One candidate at a time, PET-OMat-S calculations in UPET 0.3.1 give the density of 14 crystals of space group Pmmm, until one reaches 9.34 g/cm³ within 0.30 g/cm³. Each candidate's mean atomic mass is already available, as listed below.

| candidate | mean atomic mass (u) |
|---|---|
| Ta2Ni3Ru3 | 105 |
| TaCoSi2 | 74 |
| Ce4Cu2AgAu | 124 |
| Zr2TaMoB8 | 45 |
| YAl3N4 | 28 |
| Y3Sc4AlN8 | 37 |
| CoNiMo2 | 77 |
| NbMnB4 | 32 |
| TaMnB4 | 47 |
| ZrHfTi2O8 | 41 |
| Sn2Pb2TeS3 | 109 |
| CoPdPtRu | 115 |
| TaGaNi3Cu3 | 77 |
| MnZnNi2 | 59 |

For crystals of space group Pmmm, earlier results show mean atomic masses and densities rising together in most cases, and the choice of candidates follows this. Y3Sc4AlN8 comes first and gives 4.88 g/cm³. The value is below the target. A candidate with a higher mean atomic mass, CoNiMo2 at 77 u, gives 9.88 g/cm³. By a straight line through the two latest results, the target lies near a mean atomic mass of 73 u. TaCoSi2, at 74 u, is nearest and gives 9.23 g/cm³. This crystal satisfies the target within tolerance and is the one sought.